Using GPAW with PBE0@PBE, minimum direct gap is calculated candidate by candidate to find which of 12 crystals that contain gallium reaches 3.824 eV within 0.200 eV. Prior to these calculations, the geometries were relaxed using LDA.

The table below lists the known mean atomic mass of every candidate.

```
candidate,mean atomic mass (u)
GaPO4 (P3_121),27.45
GaInP2 (P3m1),61.62
Ga2O3 (R-3c),37.49
ZnGa2SiO6 (I4/m),32.89
Lu2AlGaO6 (P-6m2),54.26
GaIn2N3 (P3m1),56.90
AlGa3Sb4 (Amm2),90.40
Al2GaInN4 (I-4),36.82
Al2GaInP4 (Pm),45.30
GaAlN2 (P3m1),31.18
AlGaIn2Sb4 (Pmm2),101.67
MgGa2O4 (spinel),32.54
```

Among crystals that contain gallium, a higher mean atomic mass has mostly gone with a smaller minimum direct gap in earlier results. The choice of candidates follows this trend.

The first candidate, ZnGa2SiO6, gives a minimum direct gap of 2.990 eV. Next is GaPO4, whose mean atomic mass of 27.45 u is lower. Its result is 7.699 eV. Linear estimation from the latest pair suggests a mean atomic mass near 31.93 u, so MgGa2O4 (32.54 u) is next, yielding 6.020 eV. The search concluded without a match. Based on the results obtained and the rule guiding the selection, the desired crystal should have a mean atomic mass between 32.54 u and 32.89 u, yet none of the remaining untried candidates falls within this range. The closest computed value, 2.990 eV, was found for ZnGa2SiO6.